# Dependence of the exciton binding energy of Zr2HfTiO8 (C222) on biaxial strain in the (010) plane

Calculations with G0W0+BSE in VASP 6.6.1 are used to find the biaxial strain in the (010) plane that gives Zr2HfTiO8 (C222) an exciton binding energy of 0.72 eV, with a tolerance of 0.01 eV. The geometries were taken from earlier relaxations with PBEsol. Runs are available at -3, -1.5, 0, +1.5 and +3 % and at no intermediate or further settings.

A first run at +1.5 % results in 0.59 eV. Because the value is too low and one point does not give the direction, the next run is at −1.5 %. The result is 0.68 eV.

A linear estimate based on the last two runs gives −2.8 %. This is rounded to the nearest available setting, −3 %, which gives 0.73 eV. The target is reached at −3 %, where the value is 0.73 eV.